The aim is to find the strain along [010] under uniaxial stress at which GaInTeSe (Fmmm) has a density of 6.044 g/cm³, to within 0.004 g/cm³. The runs use PBEsol in GPAW 26.7.0. The available settings are -0.75, 0, +0.75 and +1.5 %, and no others.

The search begins at 0 %, with a result of 6.095 g/cm³. We are too high at the moment. Since stretching a crystal usually lowers its density, +0.75 % is the sensible next step. It comes out at 6.070 g/cm³. The linear estimate from the last two runs is about +1.53 %. The closest available setting is +1.5 %, and it gives 6.043 g/cm³. That is within the tolerance, so the search stops here.